**Looking for the pressure that gives MoS2 (P6_3/mmc) the wanted maximum zone-centre phonon frequency without LO shift**

Looking for the pressure that puts the maximum zone-centre phonon frequency without LO shift of MoS2 (P6_3/mmc) at 465.6 cm⁻¹ to within 0.6 cm⁻¹, using rev-vdW-DF2 calculations in VASP. The available settings are limited to 0, 1.5, 3 and 4.5 GPa, and the answer must be sought among these.

The first run, at 0 GPa, gives 461.6 cm⁻¹. Since the first run already used an extreme setting and its value was too low, the search can only move one way. 3 GPa is next and gives 470.0 cm⁻¹. From a straight line through the two latest results, the target should be near 1.4 GPa. At 1.5 GPa, the closest option, the result is 466.0 cm⁻¹. This falls within the tolerance of the target, and the search ends after three runs.